The task is to pick, from 13 crystals that contain strontium, a crystal whose maximum zone-centre phonon frequency without LO shift is 647.2 cm⁻¹, within 20.0 cm⁻¹. The maximum zone-centre phonon frequency without LO shift is computed with PBEsol in VASP 6.6.1, one candidate after another. The table below lists the bulk modulus of each candidate, as known from earlier calculations.

```
candidate              bulk modulus (GPa)
Cs5Sr2Sb3 (I4/mmm)                     16
SrP (P-62m)                            49
SrMgGe (half-Heusler)                  38
SrMg2AsP (P3m1)                        54
Sr2NCl (R-3m)                          53
SrWO4 (I4_1/a)                         72
SrZnCuGe2 (I-4m2)                      73
SrPt2O6 (P-31m)                        98
Sr2PtSeO6 (C2/m)                       64
SrCaSbI (Pmmm)                         31
SrAl2Ga2 (P-3m1)                       48
SrMg2InSn (I4mm)                       41
Sr2BrN (R-3m)                          50
```

Earlier results for crystals that contain strontium suggest that a higher bulk modulus usually goes with a higher maximum zone-centre phonon frequency without LO shift, and we use that to guide the choice.

I started with Sr2BrN, whose maximum zone-centre phonon frequency without LO shift comes out as 373.1 cm⁻¹. This is too low. Going to a higher bulk modulus leads to SrZnCuGe2, at 73 GPa, which gives 224.8 cm⁻¹. The rule of thumb fails for SrZnCuGe2, whose result is further off. The bulk modulus is only part of the picture, so the search continues. Since the result is too low, I moved to a crystal with a higher bulk modulus, namely SrPt2O6 (98 GPa), which gives 640.7 cm⁻¹. This crystal matches the target within tolerance, which ends the search.